At which thickness of a film with (100) faces does the density of states near the Fermi level of LaFeSi (P4/nmm) reach 0.540 states/eV per atom, within 0.030 states/eV per atom? You answer this with r2SCAN+rVV10 calculations in the unnamed plane-wave code. The crystal structures were relaxed with PBEsol before these calculations. For this task, you pick your runs from 4, 6.1, 8.1 and 10.1 Å and from nothing else.

The first run, at 8.1 Å, gives 1.115 states/eV per atom. Too high, and with only one point you cannot tell the direction. The next run, at 6.1 Å, gives 0.530 states/eV per atom. At 6.1 Å the result, 0.530 states/eV per atom, lies within the tolerance. This takes two runs in total.